## Finding the isotropic strain that gives AgCl (rock salt) a chosen pressure

We asked at which isotropic strain the pressure of AgCl (rock salt) reaches -4.1 GPa, to within 0.2 GPa, and answered this with PBEsol calculations in the unnamed code. The setting can take only the values -3, -2.5, -2, -1.5, -1, -0.5, +1, +1.5, +2, +2.5 and +3 %, and no other values were available for the calculations.

Starting at -0.5 %, we obtain 0.9 GPa. At this point the value is too high. It is known that compressing the lattice raises the pressure. Following this, we chose +1 %, which gives -1.6 GPa. Fitting a straight line to the last two points gives an estimate of about +2.50 %. The next run is at the nearest available setting, +2.5 %, and gives -3.4 GPa. The linear estimate based on the last two runs is about +3.08 %. At +3 %, the nearest setting available, the result is -4.0 GPa. This is within the tolerance of the target, and the search ends here.